Target: a mean nearest-neighbour distance of 2.7174 Å ± 0.0004 Å for BiSbSe3 (Pnma). Parameter varied: strain along [010] under uniaxial stress. Method: LDA, CP2K. No setting other than -3, -2, -1 and 0 % can be used in the runs.

First setting: 0 %. Result: 2.7206 Å. At this stage the result is too high, and stretching a crystal usually moves its atoms apart. Setting −1 % is therefore run next. It gives 2.7177 Å. This meets the target of 2.7174 Å: at −1 % the result is 2.7177 Å, after two runs in all.